Search for a target volume per atom among crystals that contain aluminium

This section identifies which of 12 crystals that contain aluminium has a volume per atom of 22.3 Å³, within 0.7 Å³. The volume per atom is calculated for one candidate at a time with MACE-MPA-0 in MACE. The mean atomic mass of each candidate is already known and is listed below.

```
candidate            mean atomic mass (u)
Al4Co2NiPt (P4/mmm)                    60
AlGaIn6Se8 (Amm2)                      89
Ti2AlBiO6 (P4/mmm)                     43
Sc3Al2InN6 (C2/m)                      32
Al4InSb4P (I-4)                        74
Al2Ga (CdI2 type)                      41
Li4AlGa3O8 (P-3m1)                     24
Ti3Al (Fm-3m)                          43
InAlN2 (I-42d)                         42
LuScAl2O6 (P3m1)                       37
Ga3AlAs4 (P3m1)                        67
AlIn3N4 (C2/m)                         53
```

For crystals that contain aluminium, previous results show a larger volume per atom in most cases where the mean atomic mass is higher. This relation directs the search.

For the first candidate, LuScAl2O6, the calculation gives 12.1 Å³. The value lies below the target. The search therefore moves to Ga3AlAs4, with a higher mean atomic mass of 67 u, and obtains 23.7 Å³. A straight line through the last two results places the target at a mean atomic mass of about 63 u. Of the remaining candidates, Al4Co2NiPt comes closest (60 u) and gives 12.4 Å³. The search ended without a match. The results so far and the rule that guided the search place the wanted crystal at a mean atomic mass between 60 u and 67 u, but none of the untried candidates lies in that range. The closest result was that of Ga3AlAs4, at 23.7 Å³.